## Finding a crystal with a chosen Young's modulus among crystals that contain oxygen

I searched 12 crystals that contain oxygen for a Young's modulus of 75 GPa, allowing 8 GPa either way, calculating one candidate at a time with PBE in VASP 6.6.1.

For reference, this table shows the volume per atom of each candidate from earlier calculations.

| candidate | volume per atom (Å³) |
|---|---|
| SiO2 (P4_12_12) | 15.4 |
| Ca2NbAlO6 (P4/mmm) | 11.8 |
| Na2TeO4 (Fddd) | 16.2 |
| NaLiTa2O4 (P-3m1) | 10.5 |
| ZrSnPb2O6 (Cm) | 14.7 |
| Na8SO3 (Pm-3m) | 16.8 |
| HfSiGeSnO8 (Pmmm) | 10.9 |
| NaLi2Rh3O6 (C2/m) | 10.2 |
| KNaSb2O6 (R3) | 15.3 |
| Ba2GdSbO6 (Fm-3m) | 15.8 |
| CsAlSO (Imma) | 24.6 |
| GaIn3O6 (R-3) | 13.0 |

Earlier results show that, among crystals that contain oxygen, a larger volume per atom mostly goes with a lower Young's modulus. This guided which candidate I tried next. First I calculated GaIn3O6 and got 155 GPa. To bring the value down, I turned to a crystal with a larger volume per atom. That was Na2TeO4, at 16.2 Å³, which gave 39 GPa. A straight line through the last two results puts the target at a volume per atom of about 15.2 Å³. Of the candidates left, KNaSb2O6 comes nearest with 15.3 Å³, and it gave 70 GPa. The value is close enough to 75 GPa, so this crystal is the one I wanted, found after three runs.